## The share of In replaced by Ga that gives In2SbAs (P-4m2) a chosen density

For In2SbAs (P-4m2), the density depends on share of In replaced by Ga. The aim is a value of 5.607 g/cm³, within 0.010 g/cm³. The calculations are done with PET-MAD-S 1.6 in UPET. The settings at which a calculation may be performed are restricted to 0, 25, 50, 75 and 100 %.

Start at 75 %. The result is 5.484 g/cm³. This is too low. One run does not show which way to go. So the second run is at 100 %. It gives 5.413 g/cm³. A straight line through the last two runs reaches the target at about 32 %. The nearest available setting is 25 %. It gives 5.584 g/cm³. The value moved toward the target. It did not reach it. A run at 0 %, further in the same direction, gives 5.608 g/cm³. The target is met within the tolerance. That ends the search after four runs. For exactly 5.607 g/cm³, interpolation between the runs gives about 1.0 %.